Worked problem: a target formation energy among crystals of four elements

Question: which of the 16 crystals of four elements reaches a formation energy of −1.7843 eV/atom, within 0.1000 eV/atom? It is answered by calculating one candidate at a time with PBEsol in SIESTA. From earlier calculations, the candidates have the volumes per atom shown in the table.

| candidate | structure | volume per atom (Å³) |
|---|---|---|
| CdAu2SnTe4 | I-42m | 32.8 |
| Ba2NiWO6 | Fm-3m | 12.9 |
| Li6BiAsO8 | P2 | 9.6 |
| LiAlCuAu | F-43m | 13.7 |
| PtPbTeSe | P4/mmm | 24.5 |
| AlIn2P2N | Pm | 20.0 |
| CdWPb2O6 | Imm2 | 14.6 |
| GaCu3Ag3Sb | R3m | 15.9 |
| Sr2MnFeO6 | P4/mmm | 10.9 |
| GeSn2Te2Se | P3m1 | 28.5 |
| Si3Ge3PbC | Cm | 20.1 |
| AlGaHgTe4 | I-4 | 31.1 |
| ZnCd2Co6Si3 | Cmmm | 11.8 |
| SrCaMn2Bi4 | P4mm | 27.3 |
| Al3CoPtRh | Immm | 13.1 |
| Al2Ga4As3P3 | C2 | 21.8 |

To choose the next candidate, use the trend seen earlier for crystals of four elements: those with a larger volume per atom mostly have a higher formation energy.

Starting with Si3Ge3PbC, the result is 0.2697 eV/atom. Too high. Next is Li6BiAsO8, chosen for its smaller volume per atom of 9.6 Å³, and it gives −1.7194 eV/atom. That matches the target of −1.7843 eV/atom, and the search stops after two runs.